The biaxial strain in the (001) plane required for GaCl2 (Pnna) to have a minimum direct gap of 3.32 eV, within a tolerance of 0.01 eV, is found through a series of PBEsol calculations in the unnamed code. Calculations are available only at the settings -1.5, 0, +1.5 and +3 %.

The opening run is made at 0 % and gives 3.41 eV.

The value is above the target, but one result cannot show how the setting should change. A second run at +3 % gives 3.61 eV.

The last two runs, joined by a straight line, point to roughly −1.4 %. At −1.5 %, the closest setting that can be used, the result is 3.32 eV.

The result therefore matches the target of 3.32 eV within the tolerance, and no further runs are needed.

The runs are summarized below in the sequence in which they were made.

```
strain (%)  minimum direct gap (eV)
0                              3.41
3                              3.61
−1.5                           3.32
```